# Identification of a crystal with a specified maximum lasting d-shell moment among crystals that contain manganese

The task was to find which of 13 crystals that contain manganese has a maximum lasting d-shell moment of 4.53 μB, within 0.10 μB. The maximum lasting d-shell moment was calculated for one candidate at a time with PBEsol+DMFT in w2dynamics 1.1.5 on the bands of Quantum ESPRESSO 7.5. The structures were not relaxed in these runs. They had been relaxed earlier with r2SCAN. DMFT describes the paramagnet at 600 K. The maximum instantaneous d-shell moment of each candidate was already known from earlier calculations and is listed below.

```
candidate     structure  max. instantaneous moment of a d shell (μB)
Sr2MnO3            Immm                                         4.61
MnO           rock salt                                         4.87
MnIn2            P4/mmm                                         3.36
Mn3MoO6             R-3                                         4.82
Mn8Co4SiGe3       P-43m                                         3.58
Mn3Si             Pm-3n                                         2.24
Mn3Sn        Cu3Au type                                         3.65
MnGaRu2         Heusler                                         3.16
Mn5Al4Ga         P4/mmm                                         3.01
MnAu2Sn         Heusler                                         3.92
MnNi6Sn           Fm-3m                                         3.82
MnAl2            P4/mmm                                         2.27
MnSi          CsCl type                                         1.85
```

The candidates were ordered using a trend found in earlier results for crystals that contain manganese: those with a larger maximum instantaneous d-shell moment mostly had a larger maximum lasting d-shell moment.

Run one was done for MnO and gave 4.85 μB.

Too high. The next candidate, Sr2MnO3, had a smaller maximum instantaneous d-shell moment (4.61 μB) and gave 4.57 μB.

The result met the target of 4.53 μB within the tolerance, so this was the crystal being sought.